Among 11 crystals that contain hafnium, one with a volume per atom of 10.43 Å³, within 0.60 Å³, is wanted. The calculations are done with PET-MAD-S 1.6+D3(BJ) in UPET 0.3.1, candidate by candidate. For every candidate, the mean atomic mass is already known. It is given in the following table.

```
candidate	structure	mean atomic mass (u)
ZrHfSiGeO8	I-4	41.54
HfTiPb2O6	I4/m	73.68
Zr3Hf2O10	R-3m	52.71
Hf3Se2S4	P3m1	91.29
Hf3Si3N8	R3	52.27
HfPbO3	Amm2	86.74
HfSi3O8	P2/m	32.56
HfS2	Pa-3	80.87
ZrHfTi2Se8	Pmm2	83.10
ZrHfSe4	C2/m	97.60
HfPtSe4	P2/m	114.91
```

The choice of candidate is guided by earlier results for crystals that contain hafnium, in which a higher mean atomic mass mostly came with a larger volume per atom.

First, we calculate HfSi3O8. The result is 8.84 Å³. Since the result is below the target, we look for a higher mean atomic mass. ZrHfSiGeO8, at 41.54 u, gives 10.01 Å³. That is close enough to 10.43 Å³, and the search among the crystals is complete.